At which pressure does Zr2HfGeO8 (Amm2) reach a density of 7.34 g/cm³, within 0.01 g/cm³? This is determined by calculations with PBEsol in Quantum ESPRESSO. Runs exist for 0, 1.5, 3, 4.5 and 6 GPa only. Other settings are not covered.

A first calculation at 0 GPa gives 7.16 g/cm³. Value so far: too low. Physically, pressure raises the density. The search therefore moves to 1.5 GPa, with the result 7.22 g/cm³. A linear estimate based on the last two runs gives 4.5 GPa. The closest available setting is 4.5 GPa. It yields 7.34 g/cm³. This is within the tolerance, and the search ends.